The aim is to find the pressure at which TaAlRu2 (Heusler) has a density of 12.279 g/cm³, to within 0.030 g/cm³. Calculations were performed with MS2 using VASP 6.6.1. Results exist for the settings 0, 5, 10 and 15 GPa only. Intermediate settings were not computed.

Starting at 0 GPa, the value obtained is 11.845 g/cm³. As pressure raises the density, and the value obtained so far was too low, the search continued with 5 GPa. The result was 12.061 g/cm³. A linear estimate from the last two results places the target near 10.0 GPa. The closest setting, 10 GPa, gives 12.265 g/cm³. This is within the tolerance, and the search ends here.